The question here is which of 11 crystals that contain indium has a transverse speed of sound of 3.5 km/s, within 0.1 km/s, where the transverse speed of sound is calculated with PET-OMat-S in UPET one candidate at a time. Each candidate's mean atomic mass is known in advance, as shown in the following table.

| candidate | structure | mean atomic mass (u) |
|---|---|---|
| InAuSn | half-Heusler | 143.50 |
| GaInSbN | P3m1 | 80.08 |
| Ga3InSbAs3 | Amm2 | 83.81 |
| InCd2CuS4 | I-42m | 66.43 |
| In3Ni2Pd | Cmmm | 94.71 |
| Mn3InC | Pm-3m | 58.33 |
| AlGa2InSb4 | Cm | 96.04 |
| In2Ni3Sn2 | C2/m | 91.88 |
| Ga3InSb4 | P3m1 | 101.38 |
| Al3Ga2In3PN7 | Cm | 43.37 |
| AlIn2AsP2 | P3m1 | 65.58 |

Earlier results for crystals that contain indium show that those with a higher mean atomic mass mostly have a lower transverse speed of sound, and this guides which candidate to try next. For AlGa2InSb4, the first candidate, the calculation yields 2.2 km/s. Below target. A candidate with a lower mean atomic mass is taken: Al3Ga2In3PN7, mean atomic mass = 43.37 u, giving 3.5 km/s. With this result the search is complete, as this crystal is the one we set out to find.